## Mean nearest-neighbour distance of WMo3S8 (Pmm2) versus biaxial strain in the (010) plane: search for a target value

Runs with CHGNet 0.3.0+D3(BJ) in the chgnet package determine at which biaxial strain in the (010) plane the mean nearest-neighbour distance of WMo3S8 (Pmm2) comes to 2.399 Å, within 0.001 Å. Only the settings -1.6, -0.8, 0, +0.8 and +1.6 % are accessible to the calculations.

The first run, at 0 %, gives 2.404 Å.

The current value is too high, and stretching a crystal usually moves its atoms apart. The search therefore moves to -1.6 %, which yields 2.394 Å.

By linear estimate from the last two runs, the target lies at about -0.80 %. The run at -0.8 %, the nearest setting available, gives 2.399 Å.

The result is within tolerance, which ends the search after three runs.